At which pressure does the density of Ta2Nb3N5 (R-3m) reach 11.24 g/cm³, within 0.03 g/cm³? Calculations with PBE in VASP answer this. Only the settings 0, 5, 10 and 20 GPa are available for calculation.

We start at 0 GPa and obtain 10.92 g/cm³. The current value is too low. It is known that pressure raises the density, so the search shifts to 10 GPa and finds 11.25 g/cm³. This one is within the tolerance, and the search finishes. Exactly 11.24 g/cm³ would come, by interpolation between the runs, at about 9.70 GPa.